Among 12 crystals that contain vanadium, one with a mean nearest-neighbour distance of 1.99 Å, within 0.03 Å, is sought. Calculations use LDA in Quantum ESPRESSO, one candidate per run.

Candidates and their mean atomic mass, known beforehand:

| candidate | structure | mean atomic mass (u) |
|---|---|---|
| YVAs4 | Pmn2_1 | 73 |
| VWSi2 | Pmmm | 73 |
| V2O5 | Pmmn | 26 |
| Ti2Nb2VN5 | R3m | 40 |
| V2C | Fd-3m | 38 |
| Ba2TiVS6 | P-3m1 | 57 |
| ZrV2 | cubic Laves | 64 |
| VBiC2 | R3m | 71 |
| CaVPbO4 | I4mm | 52 |
| VS | WC type | 42 |
| VS2 | CdI2 type | 38 |
| V2Mn2O7 | C2/m | 29 |

For crystals that contain vanadium, earlier results link a higher mean atomic mass to a larger mean nearest-neighbour distance in most cases. This trend guides which candidate comes next. First run: Ti2Nb2VN5, giving 2.09 Å. To bring the value down, V2C (mean atomic mass 38 u, so lower) is tried: 1.98 Å. The target is met within the tolerance, and this crystal ends the search.